We calculate the density of states near the Fermi level of 11 films with (11-20) faces that contain tin one by one with PBEsol in the unnamed code until one reaches 0.69 states/eV per atom within 0.02 states/eV per atom. The table below collects the mean nearest-neighbour distance of every candidate from earlier calculations.

| candidate | crystal structure | film | mean nearest-neighbour distance (Å) |
|---|---|---|---|
| Si3GeSn2C4(11-20) | R3m | 5.1 Å | 1.966 |
| Si3Ge2SnC2(11-20) | P3m1 | 5.4 Å | 2.062 |
| Si3GeSnC3(11-20) | R3m | 5.0 Å | 1.926 |
| GeSn3C2(11-20) | P3m1 | 5.7 Å | 2.083 |
| CuAuPdSn2(11-20) | P3m1 | 8.9 Å | 2.635 |
| TiSnSe(11-20) | P3m1 | 8.4 Å | 2.564 |
| CoCuSn2(11-20) | P-3m1 | 6.0 Å | 2.524 |
| SnTeSe(11-20) | P3m1 | 10.3 Å | 2.741 |
| GeSnPb3C3(11-20) | P3m1 | 5.9 Å | 2.116 |
| Si3Ge3Sn2C2(11-20) | R3m | 5.6 Å | 2.144 |
| MnCoSn(11-20) | P6_3/mmc | 8.6 Å | 2.518 |

For films with (11-20) faces that contain tin, earlier results link a larger mean nearest-neighbour distance to a mostly higher density of states near the Fermi level, and the search relies on this link. We calculate GeSnPb3C3(11-20) first and obtain 0.38 states/eV per atom. The value falls short of the target, so we move to TiSnSe(11-20), whose mean nearest-neighbour distance of 2.564 Å is larger. It gives 0.84 states/eV per atom. The result is too high. A smaller mean nearest-neighbour distance points to CoCuSn2(11-20), with 2.524 Å, and the calculation gives 0.70 states/eV per atom. With this value within the tolerance, the search has found its crystal after three runs.